Which of the elemental crystals meets the Grüneisen parameter requirement

We look for a crystal with a Grüneisen parameter of 1.15, within 0.05, among 10 elemental crystals. Candidates are calculated one at a time with PBE, using Quantum ESPRESSO 7.5.

Earlier calculations give the Debye temperature of each candidate, as listed below.

| candidate | structure | elastic Debye temperature (K) |
|---|---|---|
| Mg | hcp | 383.66 |
| W | bcc | 368.24 |
| Be | hcp | 1483.04 |
| Pb | fcc | 103.54 |
| Cr | bcc | 600.58 |
| Si | diamond | 630.94 |
| Nb | bcc | 226.70 |
| C | diamond | 2214.41 |
| Si | P6_3/mmc | 626.03 |
| Mo | bcc | 455.65 |

In earlier results for elemental crystals, the Debye temperature and the Grüneisen parameter mostly move in opposite directions, so that a higher Debye temperature tends to mean a smaller Grüneisen parameter. The candidates are picked with this in mind.

First, Cr is calculated, giving 1.61.

That is too high. A candidate with a higher Debye temperature is needed, so Be (1483.04 K) comes next and gives 1.16.

That value is close enough to 1.15, so this crystal is the one sought, found after two runs.